PtIrSi2 (Pmn2_1): finding the biaxial strain in the (001) plane that gives a target in-plane stress

This section finds the biaxial strain in the (001) plane that gives PtIrSi2 (Pmn2_1) an in-plane stress of 2.93 GPa, within 0.70 GPa. All runs used PBE as implemented in SIESTA. Only -2, -1, +1 and +2 % are available as settings for the runs.

At -1 %, the result is -3.64 GPa. The current result is too low. Because more stretching needs more tensile stress, the search moved to +1 %, which gave 3.25 GPa. This is within the tolerance, and the search ends.